# Which of the crystals that contain indium has the wanted effective electron mass

Goal: which of 8 crystals that contain indium has an effective electron mass of 0.32 mₑ, within 0.01 mₑ? Effective electron mass calculated one candidate at a time, with PBEsol in GPAW. Earlier calculations give the band gap of each candidate. They are listed below.

| candidate | band gap (eV) |
|---|---|
| AlIn3S4 (Cc) | 1.23 |
| NaInCl4 (R-3m) | 1.74 |
| MgAlIn3CdO8 (R3m) | 1.61 |
| LiIn2AgTe4 (I-4) | 0.82 |
| Al3In2SbAs4 (R3m) | 0.35 |
| In8SeS7 (Cm) | 0.74 |
| In4TeSeS2 (Pm) | 0.47 |
| Mg2Al3InO8 (Cm) | 2.98 |

Earlier results on crystals that contain indium: band gap and effective electron mass mostly rise together. A larger band gap usually means a larger effective electron mass. This guides which candidate to try.

1. Run 1 is In4TeSeS2. Its effective electron mass comes out at 0.26 mₑ.
2. This is below the target, so a crystal with a larger band gap is next: In8SeS7, with 0.74 eV. It gives 0.23 mₑ.
3. In8SeS7 does not follow the rule. Other factors besides band gap matter. Going on. Under target, so larger band gap next. Candidate AlIn3S4, band gap 1.23 eV. Result: 0.32 mₑ.

This crystal is the one we wanted. Search done after three runs.